To find the strain along a shortest lattice vector under uniaxial stress that brings the maximum atomic spin moment of VSe2 (single layer) to 0.629 μB (within 0.009 μB), I ran a series of PBE calculations in FLEUR MaX-R8.1. Runs are only possible at -3, -1.5, 0, +1.5 and +3 %, so I'll stick to those.

My first run was at +3 %, which gives 0.805 μB. With the first run placed at one end of the range of settings and its result too high, all remaining candidates lie on a single side. Among them, +1.5 % comes next, and it gives 0.741 μB. From a linear estimate on the last two runs, the target should be at about −1.1 %. I went with −1.5 %, the nearest option, and it gives 0.669 μB. The straight line through the last two results hits the target around −3.2 %. The closest setting is −3 %, and that gives 0.625 μB. Since this is within the tolerance, I ended the search here.

The table below lists all of these runs in the order I ran them.

<table>
<tr><th>strain (%)</th><th>max. spin moment of an atom (μB)</th></tr>
<tr><td>3</td><td>0.805</td></tr>
<tr><td>1.5</td><td>0.741</td></tr>
<tr><td>−1.5</td><td>0.669</td></tr>
<tr><td>−3</td><td>0.625</td></tr>
</table>